Which biaxial strain in the (001) plane gives CoNi3Ge4 (Pm) a density of 8.27 g/cm³, within 0.01 g/cm³? Runs with PET-OMat-S in UPET settle it. Only -3.6, -2.4, -1.2 and 0 % are available as settings for the runs.

A first calculation at 0 % yields 8.07 g/cm³. The current result is too low. Because stretching a crystal usually lowers its density, the step goes to −1.2 %. It gives 8.14 g/cm³. A straight line through the last two runs reaches the target near −3.4 %. The nearest available setting is −3.6 %, which gives 8.27 g/cm³. That meets the target 8.27 g/cm³ within the tolerance. Search complete after three runs.